### Finding the pressure that gives Ru (hcp) a chosen elastic constant C44

This search looks for the pressure that gives Ru (hcp) an elastic constant C44 of 214.6 GPa ± 0.4 GPa. The runs are made with PBEsol in VASP 6.6.1. The available settings are limited to 0, 1.5, 3 and 4.5 GPa.

The search starts at 0 GPa. The result is 206.0 GPa. At the extreme setting of the first run, the value is too low. This leaves settings on one side only. The search moves to 1.5 GPa. It gives 208.8 GPa.

By a straight line through the last two results, the target lies at about 4.6 GPa. The nearest setting available is 4.5 GPa. There the result is 214.4 GPa. This matches the target of 214.6 GPa within the tolerance. The search stops here.